Calculations with PET-MAD-S 1.6 in UPET are used to find, among 13 crystals of four elements, a crystal whose formation energy equals -1.4152 eV/atom to within 0.0400 eV/atom. Only one candidate is calculated at a time.

The following table gives the known mean atomic mass of each candidate.

```
candidate   structure  mean atomic mass (u)
Ca3Ag3SbP2        P-6                    70
AlSnS2F        P4/mmm                    46
CsMg4AsN2      P4/mmm                    42
Hf2NbC2N         P3m1                    81
TiZn2AuPd4       R-3m                   100
ZrTiW2N4        I-4m2                    70
ScAl5Ga2N8      P-42m                    27
HfSi3Ge2N8         Cc                    37
ZrTiNb2Si4       Pmmm                    55
K4ScTaCl12       R-3m                    45
ZnPdIr2B2          Cc                    96
SbAsTe2Se        Imm2                   106
Mg10TeSe8S         Cm                    52
```

The choice of the next candidate was guided by earlier results for crystals of four elements, according to which the formation energy mostly rises with the mean atomic mass.

1. For TiZn2AuPd4, the first candidate, the formation energy is calculated to be -0.5004 eV/atom.
2. With the result above the target, ZrTiNb2Si4 is selected next for its lower mean atomic mass of 55 u. This yields -0.4127 eV/atom.
3. For ZrTiNb2Si4, the deviation from the target increased rather than decreased, indicating that the mean atomic mass does not fully account for the result. The search proceeds nonetheless. A crystal with a lower mean atomic mass is required because the result lies above the target. ScAl5Ga2N8, with a mean atomic mass of 27 u, is calculated next and gives -1.3940 eV/atom.

This is within the tolerance of the target, -1.4152 eV/atom, and this crystal is therefore identified as the one sought. The search ended after three runs.